### Search over strain along [0001] under uniaxial stress for a chosen band gap of MgZnO2 (R-3m)

This search sought the strain along [0001] under uniaxial stress giving MgZnO2 (R-3m) a band gap of 2.77 eV, within 0.01 eV. All runs used revPBE with FLEUR MaX-R8.1. The crystal structures had been relaxed with PBEsol before these calculations. Runs were possible only at -3, -2, -1 and 0 %.

The search started at -3 %, which gave 2.86 eV. An initial value above the target, obtained at the limit of the range, left settings on only one side to try. Next was -2 %: 2.82 eV. A straight line through the two latest runs gave about -0.8 % for the target, so the next run was at -1 %, the closest available. It gave 2.77 eV. This was within the tolerance, and the search for 2.77 eV ended after three runs.